Finding a crystal of a chosen change in volume per atom among point defects in crystals that contain cadmium

A search is made among 10 point defects in crystals that contain cadmium for a change in volume per atom of -1.0 %, within 0.1 %. One candidate at a time is calculated, with LDA in SIESTA 5.4.2. Values of distance to the site's neighbours from earlier calculations are given for each candidate in the table below.

```
candidate    crystal structure                      defect  mean distance to neighbours (Å)
Cd3Te2Se                  P3m1  Bi-doped, cell of 36 atoms                             2.80
Ca2Cd6SiGe                P4mm                    16.7% In                             2.92
CdS                zinc blende  Se-doped, cell of 32 atoms                             2.58
Zn3Cd2Te5                I-4m2                       10% I                             2.88
CdP2                    Pna2_1  In-doped, cell of 24 atoms                             2.57
Mg3ZnCd2Se6                 Cm                     8.33% P                             2.47
Cd4PbSe5                  Imm2                    12.5% Al                             2.40
ZnIn4CdO8                F-43m                     6.25% N                             2.15
Cd2SeS                    P3m1                      25% Ga                             2.49
MgCdI2Br2                 Pmm2  Se-doped, cell of 24 atoms                             2.56
```

Earlier results for point defects in crystals that contain cadmium show that those with a larger distance to the site's neighbours mostly have a larger change in volume per atom. This was used to guide the choice.

For Se-doped MgCdI2Br2, taken first, the change in volume per atom is -2.0 %. The value lies below the target. A larger distance to the site's neighbours is therefore sought, and Se-doped CdS, at 2.58 Å, gives 0.8 %. Since the last value exceeds the target, a candidate with a smaller distance to the site's neighbours is chosen. In-doped CdP2 (2.57 Å) gives 0.8 %. The search ends without a match. From the results so far and the rule of the search, the wanted crystal should have a distance to the site's neighbours between 2.56 Å and 2.57 Å, but none of the untried candidates falls in that range. The closest result was that of Se-doped MgCdI2Br2, at -2.0 %.